Worked exercise: from a list of 9 crystals with the wurtzite structure, identify one with a band gap of 3.069 eV, give or take 0.200 eV. The calculations use B3PW91 in PySCF and are done one by one. It should be borne in mind that the atomic positions and cell shapes come from a prior relaxation with PBE.

The known mean atomic masses of the candidates are these.

```
candidate  mean atomic mass (u)
SiGe                         50
ZnS                          49
GaN                          42
InN                          64
GeSn                         96
InAs                         95
InP                          73
AlN                          20
BN                           12
```

Previous results for crystals with the wurtzite structure suggest that a higher mean atomic mass generally accompanies a smaller band gap. The choice of candidate is guided by this.

Take InAs first. Its calculated band gap is 0.531 eV.

Too low, so a lower mean atomic mass is wanted. We take InN (64 u), which yields 0.799 eV.

To bring the value up, we move to GaN, whose mean atomic mass of 42 u is lower. Its result is 3.154 eV.

So this is the crystal we were seeking, and no further candidates need be examined.